PBE+D3(BJ) calculations in the unnamed plane-wave code are used to find the biaxial strain in the (100) plane at which the strain normal to the plane of VSnS4 (P2/m) equals -1.345 % to within 0.200 %. Runs are available at -1.5, -0.75, +0.75 and +1.5 % and at no other settings.

At -0.75 %, the starting point, the calculation yields 0.747 %. The value obtained so far is too high. Since a crystal that is stretched in a plane usually gets thinner across it, the next run uses +1.5 %, which gives -1.422 %. The result is close enough to the target of -1.345 %, and no further runs are needed. Interpolation between the runs puts the setting for -1.345 % itself at about +1.420 %.